Target: an in-plane stress of 3.8 GPa ± 0.7 GPa for InPd5As (P4/mmm). Setting varied: biaxial strain in the (001) plane. Method: PBEsol in Quantum ESPRESSO 7.5. Runs are available only at -3, -1.5, +1.5 and +3 %.

At -3 %, the starting point, the result is -8.6 GPa.

Because more stretching needs more tensile stress, a value that is too low calls for a move toward -1.5 %. That run gives -4.1 GPa.

A linear estimate from the last two runs puts the target near +1.1 %. The closest setting available is +1.5 %, and it yields 3.5 GPa.

This is within the tolerance, and the search ends.